For Pb4SeS3 (R-3m), the question is which biaxial strain in the (0001) plane gives a volume per atom of 26.14 Å³, with a tolerance of 0.07 Å³. The runs use PBEsol in the unnamed code. Calculations are available only at -4.5, -3, -1.5 and 0 %.

The first run, at -3 %, gives 25.59 Å³. So far the value is too low. It is known that stretching a crystal usually gives it more volume, and this points to 0 % as the next setting. The calculation there gives 26.35 Å³. Drawing a straight line through the last two results puts the target near -0.8 %. The run is made at -1.5 %, the nearest available setting, and gives 25.98 Å³. Since -1.5 % and 0 % are neighbouring settings whose results bracket the target of 26.14 Å³, and neither is within the tolerance, no setting fits. The best available is -1.5 %, giving 25.98 Å³. Joining the two results by a straight line suggests about -0.9 %.

The following table gives every run mentioned above, listed in the order they were made.

```
strain (%)  volume per atom (Å³)
-3                         25.59
0                          26.35
-1.5                       25.98
```